We seek a crystal among 14 crystals of three elements with a density of 4.99 g/cm³, within 0.10 g/cm³. The density is computed for one candidate at a time. The calculations use LDA in GPAW 26.7.0. We already know the mean atomic mass of every candidate. The table lists these values.

| candidate | structure | mean atomic mass (u) |
|---|---|---|
| LiCrS2 | P-3m1 | 30.8 |
| YGaP2 | P3m1 | 55.1 |
| Cd5HgTe6 | P3m1 | 127.4 |
| MgGeS3 | R-3 | 38.6 |
| Ga3AlAs4 | Pm | 67.0 |
| MnFeCo | P3m1 | 56.6 |
| CdSnAs2 | I-42d | 95.2 |
| AlBiS3 | R3c | 66.4 |
| SiGe5N8 | Pm | 35.9 |
| AlBAs2 | P-4m2 | 46.9 |
| Li3NbO4 | I-43m | 22.2 |
| Al3P2N | P3m1 | 26.2 |
| Li4TiNb3 | Im-3m | 44.3 |
| Cd4TeS3 | P-43m | 84.2 |

For crystals of three elements, mean atomic masses and densities mostly rise together in earlier results. So a higher mean atomic mass points to a higher density. The choice follows this rule.

We start with CdSnAs2. The result is 5.86 g/cm³.

This is too high. So a crystal with a lower mean atomic mass comes next. That is Cd4TeS3, with a mean atomic mass of 84.2 u. It gives 5.42 g/cm³.

Draw a straight line through the last two points. It meets the target near a mean atomic mass of 73.5 u. Ga3AlAs4 is closest, at 67.0 u, and yields 4.98 g/cm³.

This crystal meets the target of 4.99 g/cm³. The search stops here.